Using AM05 in VASP, we search for the biaxial strain in the (001) plane at which the band gap of InCuGeSe4 (I-4) equals 0.674 eV within 0.007 eV. At present, runs can be done only at -2, -1, 0, +1 and +2 %.

The first result, at +1 %, is 0.743 eV.

Too high. One point gives no direction, so the second run is at +2 %, giving 0.765 eV.

A straight line through the last two results meets the target at about -2.1 %, so we run at the nearest available setting, -2 %, and get 0.630 eV.

A linear estimate from the last two runs puts the target near -0.7 %. We run at -1 %, the closest available setting, and get 0.675 eV.

This is within tolerance of the target, so the search ends.